**Selecting from crystals of three elements by band gap**

We search among 14 crystals of three elements for one with a band gap of 5.0 eV within 0.1 eV, computing one candidate after the other with PBE+D3 in SIESTA 5.4.2. We start from the volume per atom of the candidates, which earlier calculations provide and the following table shows.

```
candidate     structure  volume per atom (Å³)
CaCu2O2        I4_1/amd                  13.0
LiZnN      half-Heusler                   9.6
In4As3P           P-43m                  28.4
GaAgTe2           I-42d                  31.1
SbSeI              Pnma                  32.6
Ga2SbAs           P-4m2                  26.8
CdSnO2             P4mm                  17.4
Mg3AsP             Pmm2                  22.9
CdCO3              R-3c                  11.8
NaAlO2             R-3m                   9.5
Zn3CdP8            C222                  19.6
Ag2IBr           P4/nmm                  26.3
Sr5CdO6            Pmmm                  16.4
Cd4TeSe3          P-43m                  29.7
```

Earlier results for crystals of three elements show that those with a larger volume per atom mostly have a smaller band gap. We use this to guide the choice.

1. Sr5CdO6 comes first. Its band gap is 2.2 eV.
2. That is too low, so we take a crystal with a smaller volume per atom: NaAlO2, with 9.5 Å³. It gives 5.0 eV.

The result satisfies the target 5.0 eV, so the search ends here. It takes two runs.